Aim: the biaxial strain in the (11-20) plane that brings the in-plane stress of PtRu (WC type) to -5.359 GPa, within 1.000 GPa. Method: optB88-vdW in CP2K 2026.2. I can run the calculations only at the following settings: -3, -1.5, +1.5 and +3 %.

At +1.5 %, the first calculation yields 6.188 GPa. So far the value is too high. It is known that more stretching needs more tensile stress. I therefore choose -1.5 % as the next setting and obtain -5.839 GPa. This is within the tolerance, so I stop here. Interpolated between the runs, the value of exactly -5.359 GPa lies at about -1.38 %.